Our question concerns Zn2Cd4Te3Se3 (Cm): what share of Cd replaced by Al brings its lattice parameter a to 16.2057 Å, give or take 0.0060 Å? To find out, we run PET-MAD-S 1.6 calculations in UPET. The calculations in this exercise can only be run at the following settings: 0, 8.33, 12.5 and 25 %.

Our first run is at 25 %, and it comes out at 16.0945 Å.

Run one took an extreme setting and fell short. Settings on one side are all that is left. Trying 8.33 % gives 16.2038 Å.

The result is within the accepted tolerance, so we can stop.